Screening crystals that contain cerium by net spin moment per atom

Among 10 crystals that contain cerium, which one has a net spin moment per atom of 0.35 μB (within 0.01 μB)? We compute candidates singly with PBEsol in VASP.

The table below lists the density of states near the Fermi level for each candidate, taken from earlier calculations.

| candidate | DOS within 0.2 eV of the Fermi level (states/eV per atom) |
|---|---|
| Ba2CeMoS6 (P4/mmm) | 0.4 |
| Ce2CuS4 (I4/mmm) | 1.8 |
| Ba2CeMoO6 (P4/mmm) | 0.3 |
| CeB6 (Pm-3m) | 0.8 |
| CeMg2 (cubic Laves) | 2.8 |
| CeIr3B2 (P6/mmm) | 0.7 |
| CeIn3Ag2Rh (P-4m2) | 1.3 |
| CeCoSi (P4/nmm) | 1.6 |
| CeMnSbO (P4/nmm) | 1.3 |
| Ce2BiO2 (I4/mmm) | 2.0 |

For crystals that contain cerium, earlier results link a higher density of states near the Fermi level mostly to a larger net spin moment per atom. We pick candidates with this in mind.

The search begins with CeIr3B2 and obtains 0.08 μB. We need a higher density of states near the Fermi level and take Ce2BiO2, with 2.0 states/eV per atom. It returns 0.21 μB. The value lies below the target, so the next candidate has a higher density of states near the Fermi level: CeMg2 at 2.8 states/eV per atom, giving 0.35 μB. The result satisfies the target 0.35 μB, so the search ends here. It takes three runs.